Which of these 13 crystals that contain antimony has a transverse speed of sound of 2.685 km/s, to within 0.060 km/s? We find out by calculating candidates one after another with PET-MAD-S 1.6 in UPET.

For reference, the known values of mean atomic mass are:

| candidate | structure | mean atomic mass (u) |
|---|---|---|
| LaAl2GaSb4 | Cm | 93.70 |
| Ga2In2SbP3 | Fmm2 | 72.97 |
| Li2SbPO6 | R-3 | 26.26 |
| Al2GaInSb2As2 | Pmm2 | 78.98 |
| AlGa4Sb5 | I-4m2 | 91.47 |
| Al2GaSb3 | I-4m2 | 81.49 |
| VSbC2 | P6_3mc | 49.18 |
| InCu2Sb | P-6m2 | 90.92 |
| Al5GaSb6 | P31m | 77.93 |
| CdSb4 | P2_1/c | 119.89 |
| Al4Sb3As | R3m | 68.52 |
| CdSb2 | Pna2_1 | 118.64 |
| LiSbTe2 | P-3m1 | 95.97 |

The choice is guided by earlier results for crystals that contain antimony, where a higher mean atomic mass usually came with a lower transverse speed of sound.

1. We start with AlGa4Sb5. Its transverse speed of sound is 2.294 km/s.
2. That is too low, so we move to a crystal with a lower mean atomic mass: Al2GaSb3, at 81.49 u. It gives 2.408 km/s.
3. The straight line through the two most recent results hits the target at about 57.24 u in mean atomic mass. Nearest remaining is VSbC2, at 49.18 u, giving 3.118 km/s.
4. Linear estimate from the last two results: a mean atomic mass of about 68.88 u. Among the candidates left, Al4Sb3As is closest (68.52 u) and gives 2.703 km/s.

This crystal fits the requirement, which wraps up the search after four runs.